ScB2 (P6/mmm): solving for the biaxial strain in the (10-10) plane at a wanted density

Calculations with r2SCAN in the unnamed plane-wave code were used to find the biaxial strain in the (10-10) plane at which the density of ScB2 (P6/mmm) is 3.618 g/cm³, within 0.010 g/cm³. Only -1.6, -0.8, 0, +0.8 and +1.6 % can be run, and nothing in between.

At 0 % the result is 3.667 g/cm³. The last value is too high, and stretching a crystal usually lowers its density. The next setting is therefore +0.8 %, with a result of 3.614 g/cm³.

That is close enough to 3.618 g/cm³ to be within the tolerance, so no further runs are needed. For exactly 3.618 g/cm³, interpolation between the runs gives about +0.740 %.